This part of the data set records a search for the biaxial strain in the (100) plane that brings the strain normal to the plane of AlGaO3 (Cm) to 1.582 %, to within 0.200 %, using calculations with SevenNet-l3i5 in SevenNet 0.13.0. The settings available for runs are -2, -1, +1 and +2 %, and each run uses exactly one of them.

The first run, at -2 %, gives 2.297 %. The value so far was too high, and since a crystal that is stretched in a plane usually gets thinner across it, the search moved to +1 %, which gave -1.131 %. A linear estimate from the last two runs places the target near -1.4 %, so the next run is made at the nearest available setting, -1 %. It yields 1.147 %. Between the neighbouring settings -2 % and -1 % the result passes the target of 1.582 %, but neither of them lands within the tolerance, and no setting satisfies the search. The nearest result belongs to -1 %, with 1.147 %. Interpolating linearly between the two gives an estimate of about -1.4 %.